### Selecting from crystals of space group Cm by minimum direct gap

Among 8 crystals of space group Cm, one with a minimum direct gap of 0.665 eV (tolerance 0.040 eV) is sought. Each candidate is calculated separately, r2SCAN+D3(BJ) in the unnamed plane-wave code. Structures were relaxed beforehand with PBEsol. Already available for all candidates is the mean atomic mass:

```
candidate   mean atomic mass (u)
GaIn3N4                     58.8
MgZnCdO3                    41.7
GaIn3As4                    89.2
GaIn3P4                     67.3
GaInN2                      53.1
Sc3Al2InN6                  32.3
HfTi3S8                     48.2
Ga5SbAs4                    77.0
```

In earlier results for crystals of space group Cm, mean atomic mass and minimum direct gap mostly move in opposite directions: a higher mean atomic mass goes with a smaller minimum direct gap. The next candidate is chosen on that basis. Starting with GaIn3As4: 0.169 eV. Too low. GaIn3P4, whose mean atomic mass is 67.3 u, is lower in mean atomic mass and gives 1.165 eV. From the last two results on a straight line, the target lies at about 78.3 u in mean atomic mass. The run on Ga5SbAs4 (77.0 u) gives 0.651 eV. This crystal matches the target within the tolerance, which ends the search after three runs.